Finding the shear strain between [010] and [001] that gives Si2Ge3SnN8 (Pm) a desired effective hole mass

The question addressed here is at which shear strain between [010] and [001] the effective hole mass of Si2Ge3SnN8 (Pm) reaches 1.456 mₑ, within 0.005 mₑ, and it is answered by PBE calculations in GPAW. Calculations are available only at 0, +1.5, +3 and +4.5 %, so the answer can be given only in terms of these settings.

At 0 %, the initial run produces 1.560 mₑ. The opening run used a setting at the limit of the range, and its value turned out to be too high. This left only one side of the range open, so the search moved on to +3 %, where the value was 1.541 mₑ. The last step went in the right direction but not far enough, so the next run is made further on, at +4.5 %, giving 1.456 mₑ. This falls within the tolerance around the target of 1.456 mₑ, so the search closes after three runs.